Using PBEsol in the unnamed plane-wave code, we calculated the longitudinal speed of sound for one candidate at a time in order to find which of 11 crystals of space group P-31m reaches 5.5 km/s within 0.2 km/s. For each candidate the mean atomic mass is already available, and the values are listed below.

```
candidate,mean atomic mass (u)
Mn2FeAs6C6,45.82
MgZn5Te6,93.07
CaRu2O6,37.58
ZrGe2O6,36.94
V6CN2,38.41
Ti2N,36.58
SrSb2O6,47.46
Cr2N,39.33
CaIr2O6,57.83
Mn2FeP6C6,28.24
Sc6O,40.82
```

In previous work on crystals of space group P-31m, crystals with a higher mean atomic mass were found for the most part to have a lower longitudinal speed of sound. This observation informed the order in which candidates were examined.

V6CN2 was calculated first, with a longitudinal speed of sound of 8.7 km/s. Since the value was too high, CaIr2O6 was calculated next, its mean atomic mass of 57.83 u being higher. The result was 4.6 km/s. Joining the last two results by a straight line gives a mean atomic mass of approximately 53.57 u for the target. The candidate nearest to this, SrSb2O6 (47.46 u), returned 5.4 km/s. This crystal thus satisfies the target of 5.5 km/s and concludes the search.